Worked example: which of the crystals that contain magnesium has the wanted maximum zone-centre phonon frequency without LO shift

Our target is a maximum zone-centre phonon frequency without LO shift of 633.96 cm⁻¹, with a tolerance of 20.00 cm⁻¹. The candidates are 13 crystals that contain magnesium. We compute their maximum zone-centre phonon frequencies without LO shift one by one with PET-OMat-S in UPET 0.3.1. Before starting, we collect the mean nearest-neighbour distance of each candidate. These results come from earlier calculations and appear in the table below.

\begin{tabular}{lrr}
\hline
candidate & structure & mean nearest-neighbour distance (Å) \\
\hline
MgCu3O4 & Pm & 1.95 \\
Mg3BN3 & P4/mmm & 1.77 \\
LaMg2TaN4 & I-4m2 & 2.19 \\
MgInAg2 & Heusler & 2.92 \\
MgCo3O4 & Amm2 & 1.98 \\
Mg2CdSe3 & P-3m1 & 2.78 \\
YMgGaSnN4 & Pm & 2.07 \\
Mg4SiSn3P8 & P3m1 & 2.42 \\
MgBeCd2S4 & P3m1 & 2.37 \\
Ca2MgHgI2N2 & Cmm2 & 2.38 \\
MgFe2B2 & I4/mmm & 2.10 \\
MgVN2 & P6\_3/mmc & 2.08 \\
MgSi2GeN4 & I-4 & 1.88 \\
\hline
\end{tabular}

Among crystals that contain magnesium, a larger mean nearest-neighbour distance mostly goes with a lower maximum zone-centre phonon frequency without LO shift. This is known from earlier results. It helps us choose the next candidate.

First we take MgVN2. Its maximum zone-centre phonon frequency without LO shift is 737.39 cm⁻¹. That value is too high. A larger mean nearest-neighbour distance should help, so we try LaMg2TaN4 (2.19 Å). The result is 622.62 cm⁻¹. The value matches the target within the tolerance. This crystal is the one sought, found after two runs.